Among 12 crystals of space group Fm-3m that contain oxygen, the crystal with a maximum zone-centre phonon frequency without LO shift of 886 cm⁻¹, within 6 cm⁻¹, was searched for by calculating candidates individually with MACE-MPA-0 in MACE. Values of bulk modulus for each candidate, taken from earlier calculations, are listed below.

\begin{tabular}{lr}
\hline
candidate & bulk modulus (GPa) \\
\hline
PaBa2SmO6 & 117.34 \\
HfTaPb2O6 & 158.18 \\
NaScTa2O6 & 207.15 \\
ZrTaPb2O6 & 152.41 \\
K2NbVO6 & 168.40 \\
Ba2NbAlO6 & 158.66 \\
K2NbBiO6 & 122.14 \\
Sr2HfPbO6 & 143.54 \\
TiTaPb2O6 & 157.31 \\
NaZr2BiO6 & 162.09 \\
LuAl2BiO6 & 198.73 \\
BaSrHf2O6 & 162.13 \\
\hline
\end{tabular}

In previous work on crystals of space group Fm-3m that contain oxygen, crystals with a higher bulk modulus were found for the most part to have a higher maximum zone-centre phonon frequency without LO shift. This observation informed the order in which candidates were examined.

The initial candidate was TiTaPb2O6, whose maximum zone-centre phonon frequency without LO shift came out at 652 cm⁻¹.

To raise the value, a candidate with a higher bulk modulus was selected. LuAl2BiO6, with 198.73 GPa, gave 835 cm⁻¹.

The result lies below the target. The next candidate, NaScTa2O6, has a higher bulk modulus (207.15 GPa) and gave 886 cm⁻¹.

This crystal thus satisfies the target of 886 cm⁻¹ and concludes the search.